To find a crystal among 12 crystals that contain indium with a density of 6.83 g/cm³ (within 0.10 g/cm³), candidates were calculated one after another at the PBE level using VASP. The mean atomic mass of each candidate, which was already known, is listed in the following table.

```
candidate             mean atomic mass (u)
InBAs2 (R3m)                            69
Ga3InSbN3 (Pmm2)                        61
YSc4AlInN7 (Imm2)                       36
Al4GaInB2P8 (Pm)                        35
GaIn2Bi3 (P3m1)                        154
Zn4AlInO7 (P6_3/mmc)                    40
InAuS2 (P3m1)                           94
Al2GaInP4 (Cm)                          45
Ga2InSb2As (I-4m2)                      95
LiMg2In2Pd3 (P-4m2)                     76
KIn9Co2 (P6/mmm)                        99
AlGa6InP8 (Pm)                          50
```

For crystals that contain indium, earlier results indicate that the density is mostly higher where the mean atomic mass is higher. We use this to guide the choice.

Calculated first, InAuS2 has a density of 5.80 g/cm³. The value lies below the target, and the next candidate, KIn9Co2, has a higher mean atomic mass of 99 u. It yields 6.76 g/cm³. As this value agrees with 6.83 g/cm³ within the tolerance, this is the crystal sought, and the search ends here.